At which pressure does the lattice parameter b of Ba3ZrTi2O9 (Pmm2) reach 11.9994 Å, within 0.0100 Å? Calculations with PET-MAD-S 1.6 in UPET answer this. Only the settings 0, 4, 8 and 16 GPa are available for runs.

The first run, at 16 GPa, gives 11.7948 Å. A value that is too low calls for a change of setting. Since pressure usually shortens the lattice parameters, the change went toward 8 GPa. This gave 11.9285 Å. The last two runs define a straight line. It meets the target near 3.8 GPa. The nearest setting we can use is 4 GPa, which gives 12.0038 Å. The value falls within the tolerance. The search took three runs in all.